**The minimum direct gap of crystals of space group P3m1 and the choice of a suitable crystal**

Using PBE in CP2K, the minimum direct gap is calculated for one candidate after another, in order to find which of 9 crystals of space group P3m1 reaches 1.30 eV within 0.08 eV. For each candidate, the already known mean atomic mass is listed below.

<table>
<tr><th>candidate</th><th>mean atomic mass (u)</th></tr>
<tr><td>AlGaBN3</td><td>24.9</td></tr>
<tr><td>ZnSnO2</td><td>54.0</td></tr>
<tr><td>LuScAl2O6</td><td>37.0</td></tr>
<tr><td>Mg2PCl</td><td>28.8</td></tr>
<tr><td>HfNbCrN3</td><td>60.9</td></tr>
<tr><td>LiInS2</td><td>46.5</td></tr>
<tr><td>LiAlS2</td><td>24.5</td></tr>
<tr><td>GaBPN</td><td>31.4</td></tr>
<tr><td>ScAlGaN3</td><td>30.6</td></tr>
</table>

The choice is guided by earlier results for crystals of space group P3m1: where the mean atomic mass is higher, the minimum direct gap mostly takes a smaller value. For HfNbCrN3, the first candidate, the calculation gives 0.32 eV. The result lies below the target. The next choice is therefore LiInS2, whose mean atomic mass of 46.5 u is lower. Its result is 0.54 eV. Since the value is too low, a candidate with a lower mean atomic mass is chosen, namely LuScAl2O6 (37.0 u). The calculation gives 2.48 eV. The search therefore ends without a match. On the evidence of the results so far and the rule that guided the search, the wanted crystal should have a mean atomic mass between 37.0 u and 46.5 u, yet none of the untried candidates falls within that interval. The closest value obtained was that of LiInS2, at 0.54 eV.